# MgZn3O4 (Cc): the biaxial strain in the (001) plane that gives the wanted density

Calculations with PBEsol in VASP 6.6.1 are used to find the biaxial strain in the (001) plane at which MgZn3O4 (Cc) has a density of 4.983 g/cm³, to within 0.007 g/cm³. Calculations are available for -3, -2, -1 and 0 % only.

A first run at -3 % gives 5.118 g/cm³.

It is known that stretching a crystal usually lowers its density. As the current value is too high, -2 % is run next and gives 5.070 g/cm³.

A linear estimate from the last two runs places the target at about -0.2 %, so the nearest available setting, 0 %, is used. It gives 4.980 g/cm³.

This is within the tolerance, and the search is ended.

Each run described above is listed in the table, in order of execution.

| strain (%) | density (g/cm³) |
|---|---|
| -3 | 5.118 |
| -2 | 5.070 |
| 0 | 4.980 |